The question here is which thickness of a film with (110) faces brings the electron affinity of Na2S (antifluorite) to 2.596 eV within 0.004 eV. It is answered with LDA calculations in GPAW. At settings other than 6.8, 11.3, 15.8 and 20.3 Å, no runs could be done.

Starting at 15.8 Å gives a value of 2.605 eV. Because the value is too high and one run gives no direction, a second calculation is done at 20.3 Å. The result is 2.596 eV. The result lies close enough to 2.596 eV to count as a match, and the search stopped here.